# Screening crystals that contain nitrogen for a chosen band gap

Which of 10 crystals that contain nitrogen has a band gap of 1.43 eV, within 0.08 eV? I calculated the band gap with LDA in CP2K 2026.2, one candidate at a time. Before the calculations, the crystal structures had been relaxed with r2SCAN. Below, each candidate is listed with its known mean atomic mass.

```
candidate,structure,mean atomic mass (u)
AlGa2InAs2N2,Cm,57.39
ZrTiN2,C2,41.78
Sc2AlBN4,Pm,22.97
MgCd2C3N6,C2/m,30.77
YScAl2N4,Pmmm,30.48
Zr2CN,R-3m,52.12
Sc3AlIn2N6,P2/m,39.63
Sc3Al3B2N8,Pm,21.84
TiMoN2,P-6m2,42.96
AlGa3P2N2,Cm,40.76
```

I relied on a trend seen in earlier results for crystals that contain nitrogen: where the mean atomic mass is higher, the band gap mostly falls. For the first candidate, Zr2CN, the band gap is 0.00 eV. The result lies below the target, so the next candidate was MgCd2C3N6, with a lower mean atomic mass of 30.77 u. Its result is 2.28 eV. The linear estimate from the last two results is a mean atomic mass of about 38.73 u. Among the remaining crystals, Sc3AlIn2N6 with 39.63 u is nearest, and its result is 0.87 eV. After three runs, the search ends without a match. From the results so far and the rule that guided the search, I expected the wanted crystal to have a mean atomic mass between 30.77 u and 39.63 u, but none of the untried candidates falls in that range. The closest result was that of Sc3AlIn2N6, at 0.87 eV.